Using PBEsol in the unnamed plane-wave code, we look for the biaxial strain in the (0001) plane at which In6As5P (P3m1) reaches a volume per atom of 28.594 Å³, allowing a deviation of 0.090 Å³. The calculations can only be run at the following settings: -2.4, -1.2, 0, +1.2 and +2.4 %.

Our first run is at -2.4 %. It gives 26.818 Å³. As stretching a crystal usually gives it more volume, and the present value is too low, the search moves towards -1.2 %. With this setting we obtain 27.271 Å³. The linear estimate from the last two runs is about +2.3 %. The nearest available setting is +2.4 %, and there the value is 28.627 Å³. The search ends here after three runs. At +2.4 % the value is 28.627 Å³, which meets the target.